# ScInN2 (P4/mmm): setting the band gap by varying the strain along [110] under uniaxial stress

A band gap of 0.395 eV, within 0.010 eV, is targeted for ScInN2 (P4/mmm) by varying the strain along [110] under uniaxial stress. All runs were made in GPAW 26.7.0 with PBE. Calculations can be carried out at 0, +1.2, +2.4 and +3.6 % only.

At 0 %, a value of 0.445 eV is obtained. A result that is too high at the edge of the range leaves only one direction open. Accordingly, +2.4 % was chosen next, giving 0.302 eV. A straight line through the last two runs reaches the target at about +0.8 %. The nearest available setting is +1.2 %, which gives 0.392 eV. With this, the tolerance is satisfied and the search was stopped.

The table below lists every run mentioned above, in the sequence in which the runs were made.

<table>
<tr><th>strain (%)</th><th>band gap (eV)</th></tr>
<tr><td>0</td><td>0.445</td></tr>
<tr><td>2.4</td><td>0.302</td></tr>
<tr><td>1.2</td><td>0.392</td></tr>
</table>